At what share of Al replaced by In does the entropy at 298 K of AlSb (zinc blende) reach 32.30 J/(K·mol of atoms) within 0.60 J/(K·mol of atoms)? Runs with PET-OMAD-S in UPET settle this. Calculations are available only at 0, 25, 50, 75 and 100 %, so the answer must be chosen from these settings.

A first calculation at 75 % yields 41.38 J/(K·mol of atoms).

The value is above the target. As a single point gives no direction, the next run is at 25 %, which yields 35.67 J/(K·mol of atoms).

A further step in the same direction, to 0 %, gives 32.52 J/(K·mol of atoms), the last one having fallen short of the target.

This meets the target of 32.30 J/(K·mol of atoms) within the tolerance, and no further runs are needed.

The table that follows gives each run in turn, from first to last.

\begin{tabular}{lr}
\hline
share replaced (\%) & entropy at 298 K (J/(K·mol of atoms)) \\
\hline
75 & 41.38 \\
25 & 35.67 \\
0 & 32.52 \\
\hline
\end{tabular}